## Volume per atom of Fe2Co (Fmmm) as a function of biaxial strain in the (001) plane

Task: find the biaxial strain in the (001) plane that brings the volume per atom of Fe2Co (Fmmm) to 11.55 Å³ (tolerance 0.02 Å³). Method: MACE-MPA-0, program: MACE 0.3.16. The set of settings for which results can be obtained is limited to -3, -2, -1 and 0 %.

The first run, at 0 %, gives 11.70 Å³.

The current result is too high. It is known that stretching a crystal usually gives it more volume. The search therefore moves to −1 %, which yields 11.56 Å³.

The deviation from the target 11.55 Å³ is within the tolerance. The search ends here.